The aim is a volume per atom of 10.55 Å³ (tolerance 0.01 Å³) for SiC (zinc blende), to be reached by adjusting the biaxial strain in the (001) plane. All runs are carried out with SIESTA 5.4.2 at the PBEsol+D3 level. Only the settings 0, +0.5, +1 and +1.5 % can be used for runs.

Starting at 0 %, the calculation yields 10.42 Å³. The current value being too low, the next setting is taken on the side indicated by the fact that stretching a crystal usually gives it more volume. At +0.5 %, 10.48 Å³ is found. The last two runs, joined by a straight line, put the target at roughly +1.08 %. The run is made at +1 %, the nearest available setting, and gives 10.55 Å³. With this result inside the tolerance, the search is complete after three runs.